The search covers 9 crystals of space group P3m1, of which one with an effective hole mass of 0.25 mₑ, to within 0.06 mₑ, is required. Each candidate is calculated individually with PBE in SIESTA.

The table below lists the minimum direct gap of each candidate, taken from earlier calculations.

```
candidate    minimum direct gap (eV)
YAlN2                           2.24
YGa2B3N6                        1.24
Mg6TeSeS4                       1.30
CaLiLaHf3O9                     3.46
Mg3Zn2CdSe6                     1.30
BaLiLaHf3O9                     3.42
AlIn2AsP2                       0.51
Mg2Cd2SeS3                      1.28
ZnBeS2                          3.30
```

In earlier results for crystals of space group P3m1, the minimum direct gap and the effective hole mass mostly rise together, those with a larger minimum direct gap having a larger effective hole mass. This serves as a guide to the choice.

For CaLiLaHf3O9, the first candidate, the calculation yields 1.64 mₑ. The result lies above the target. A candidate with a smaller minimum direct gap is therefore selected, namely AlIn2AsP2, at 0.51 eV, and its calculation yields 0.13 mₑ. This result is too low, so a crystal with a larger minimum direct gap is taken next: YGa2B3N6, with a minimum direct gap of 1.24 eV. It gives 0.59 mₑ. The search concluded without a result after three runs. Taken together with the guiding criterion, the computed values indicate a minimum direct gap between 0.51 eV and 1.24 eV for the sought crystal, but no untried candidate lies within that range. Of the crystals studied, AlIn2AsP2 came nearest, with 0.13 mₑ.